Which of 13 crystals of space group P3m1 has a band gap of 2.4 eV, within a tolerance of 0.1 eV? To answer this, the band gap of individual candidates is calculated in turn with G0W0@PBE in VASP. Structural relaxation had been carried out beforehand with PBEsol, and the resulting structures were used without further change. The table below gives the mean atomic mass of the candidates, known before the search begins.

| candidate | mean atomic mass (u) |
|---|---|
| GeC5 | 22.11 |
| MgSiN2 | 20.10 |
| B3BiAs2 | 65.21 |
| MgBeO2 | 16.33 |
| Ca2AsI | 70.49 |
| Al2AsP | 39.96 |
| HgPbSe2 | 141.43 |
| Cd2TeSe | 107.85 |
| AgSbSe2 | 96.89 |
| CaMg2BiP | 65.73 |
| Al2BAs3 | 48.26 |
| Mg4TeSeS2 | 45.99 |
| Y3AlN4 | 43.72 |

For crystals of space group P3m1, previous results suggest that the mean atomic mass and the band gap tend to move in opposite directions: those with a higher mean atomic mass mostly have a smaller band gap. This serves as a guide in the present search.

The first candidate is CaMg2BiP, with a band gap of 1.3 eV. This value is too low, so a crystal with a lower mean atomic mass is considered next: Y3AlN4, whose mean atomic mass is 43.72 u. It gives 2.4 eV. The result matches the target of 2.4 eV within the tolerance, so this crystal is identified as the one sought.